Finding the share of Sn replaced by C at which Si2Sn (Cm) reaches the wanted density

I search for the share of Sn replaced by C that gives Si2Sn (Cm) a density of 3.69 g/cm³, within 0.06 g/cm³. The runs use PBEsol in VASP 6.6.1. Keep in mind that the setup allows 0, 25, 50, 75 and 100 % and nothing else.

The first run, at 100 %, gives 2.83 g/cm³. A value below the target came from the very first run, which used an extreme setting. Only the settings on the opposite side are left, and 50 % is tried next, giving 3.73 g/cm³. That is within the tolerance, and the search stops here. Interpolating between the runs, exactly 3.69 g/cm³ would come at about 52.2 %.